Goal: find among 8 crystals that contain titanium one with a volume per atom of 13.25 Å³ within 0.40 Å³. Candidates are calculated one after another using revPBE+D4 in VASP 6.6.1.

Each candidate's mean atomic mass is known in advance:

| candidate | structure | mean atomic mass (u) |
|---|---|---|
| TiSi2 | Fddd | 34.68 |
| TiO2 | I4_1/amd | 26.62 |
| TiSe2 | CdI2 type | 68.60 |
| TiC | WC type | 29.94 |
| TiTe2 | CdI2 type | 101.02 |
| TiB2 | P6/mmm | 23.16 |
| TiC | rock salt | 29.94 |
| BaTiO3 | P4mm | 46.64 |

Earlier results for crystals that contain titanium show a trend. Those with a higher mean atomic mass mostly have a larger volume per atom. This guides the choice of the next candidate. The search starts with TiC (WC type), which gives 10.55 Å³. The value is too low, so the search moves to a higher mean atomic mass. BaTiO3 has 46.64 u, and its result is 13.26 Å³. This is the crystal the search was for. The search ends.